## Worked exercise: finding the share of Si replaced by Ge that gives SnSiO4 (P2) a chosen band gap

Problem: at which share of Si replaced by Ge does the band gap of SnSiO4 (P2) reach 2.705 eV, within 0.030 eV? We answer this with calculations using optB88-vdW in SIESTA 5.4.2. All crystal structures had been optimized with r2SCAN before the calculations. Only the settings 0, 33.3, 66.7 and 100 % are available for the calculations.

Start with a run at 100 %. This gives 2.063 eV. A first result below the target at the outermost setting leaves only one direction open. The search therefore turns to 33.3 % and finds 2.531 eV. From the last two points, a straight line predicts the target at roughly 9 %. We choose 0 %, which is closest. The result is 2.714 eV. The value matches the target within the tolerance. The search is complete after three runs.